Finding the biaxial strain in the (110) plane that gives Rb2Se (antifluorite) a chosen minimum direct gap

The question is which biaxial strain in the (110) plane brings the minimum direct gap of Rb2Se (antifluorite) to 2.261 eV, within 0.007 eV. Calculations with PBE+D3(BJ) in CP2K answer it. The available settings are 0, +0.8, +1.6 and +2.4 %. No others can be run.

Starting at 0 % yields 2.307 eV. The first setting lay at the edge of the range. The resulting value was too high. The search could only continue in one direction. It continued with +0.8 %. The value there is 2.263 eV. This matches the target within the tolerance. The search ends here.